Crystals that contain niobium: selection by bulk modulus

Which of 14 crystals that contain niobium has a bulk modulus of 239 GPa, within 6 GPa? To answer this, the bulk modulus is calculated for one candidate at a time with MACE-MPA-0 in MACE. Each candidate's volume per atom, from earlier calculations, appears in the table below.

| candidate | structure | volume per atom (Å³) |
|---|---|---|
| ScNb3Al12 | P4mm | 16.0 |
| NbCrSiC | P4/mmm | 12.5 |
| NbSi2GeO8 | Pm | 9.6 |
| ScNbAlGaSb2 | Cm | 20.0 |
| HfNb3Ge4 | Pmmn | 17.4 |
| TaNbMo2 | Heusler | 16.9 |
| Ta2NbSb | Ama2 | 18.6 |
| Nb8Al2C3N3 | P-3m1 | 12.9 |
| Ti5NbN6 | P-3m1 | 9.7 |
| Ti2Nb5 | C2/m | 18.0 |
| NbV2BC2 | P3m1 | 10.0 |
| Ta4NbMo3C4 | Pm | 13.3 |
| Nb5Se3S | Cm | 18.5 |
| NbMo2CN2 | Pm | 11.1 |

Among crystals that contain niobium, a larger volume per atom has mostly gone with a lower bulk modulus in earlier results. The choice of candidate follows this. For the first candidate, NbV2BC2, the bulk modulus comes out as 297 GPa. The value is above the target. Moving to a larger volume per atom, the search turns to Nb8Al2C3N3 (12.9 Å³), which gives 227 GPa. Joining the last two results by a straight line gives a volume per atom of roughly 12.4 Å³ for the target. With a volume per atom of 12.5 Å³, NbCrSiC is the closest of those left, and its result is 125 GPa. The result for NbCrSiC moved away from the target, against the rule of thumb, so the volume per atom is not all that determines the outcome. The search continues. Because the last result is too low, NbMo2CN2 is chosen next for its smaller volume per atom, 11.1 Å³. It yields 243 GPa. Since its value falls within the tolerance, this crystal is the one sought.